The mean nearest-neighbour distance of 16 crystals that contain hafnium is calculated one by one with r2SCAN+SOC in the unnamed plane-wave code until one comes within 0.030 Å of 1.691 Å.

For every candidate, the mean atomic mass is known in advance. The values are as follows.

```
candidate          structure  mean atomic mass (u)
HfZn3Al3                R-3m                    65
HfRh3             Cu3Au type                   122
HfZn2            cubic Laves                   103
ZrHfTi2Si4                Pm                    60
Hf2WC3                I4/mmm                    96
ZrHfO4                 P-4m2                    56
HfTaCu2                P-6m2                   122
Hf2C               CdI2 type                   123
ZrHfTa2Si2              Fmm2                   115
HfSiO4              I4_1/amd                    45
Hf2TaN                  Cmmm                   138
HfTi2N3                 P2/m                    53
Hf3AlC2             P6_3/mmc                    98
ZrHfO4                I4_1/a                    56
HfTaC2                  R-3m                    96
HfPbO3      cubic perovskite                    87
```

Since earlier results for crystals that contain hafnium show a higher mean atomic mass mostly going with a larger mean nearest-neighbour distance, the mean atomic mass is used to guide the choice.

The first candidate is Hf2C, and its mean nearest-neighbour distance comes out as 2.272 Å.

With the value too high, a candidate with a lower mean atomic mass follows. HfZn3Al3, whose mean atomic mass is 65 u, gives 2.784 Å.

For HfZn3Al3, the value moved away from the target. The mean atomic mass is evidently not the only factor, and the search continues. With the value too high, a candidate with a lower mean atomic mass follows. HfSiO4, whose mean atomic mass is 45 u, gives 1.705 Å.

This matches the target of 1.691 Å, so the search stops with this crystal.